## Searching among crystals that contain hafnium for a chosen band gap

In this example we have 11 crystals that contain hafnium and want to find one whose band gap is 3.139 eV, within 0.100 eV. The band gap is calculated for one candidate at a time, using WC in GPAW 26.7.0. It is important to know that the atomic positions and cell shapes came from an earlier relaxation with PBEsol.

For each candidate the mean atomic mass is known in advance, as the following table shows.

```
candidate            mean atomic mass (u)
ZrHfGe2O8 (I-4)                     45.25
ZrHfSn2O6 (P4/mmm)                  60.31
HfSiC2 (R3m)                        57.65
Hf3TiO8 (Immm)                      59.28
MgHfZnSnO6 (R3)                     48.29
HfSi5Ge3C3 (Pm)                     47.74
Zr2HfCN2 (I4/mmm)                   66.83
HfCo2 (cubic Laves)                 98.79
ZrHfTi2O8 (I-4)                     41.12
Hf2VRh (P4/mmm)                    127.71
HfWO5 (Pmc2_1)                      63.19
```

Earlier work on crystals that contain hafnium shows a trend that helps here, since a higher mean atomic mass tends to come with a smaller band gap. Following this trend, we can pick the next candidate more sensibly.

For HfSiC2, the first candidate, the result is 1.189 eV. This is too low, so we next try a crystal with a lower mean atomic mass: ZrHfTi2O8, whose mean atomic mass is 41.12 u. It gives 3.184 eV. Since this result falls within the tolerance, we have found the crystal that matches 3.139 eV, after two runs.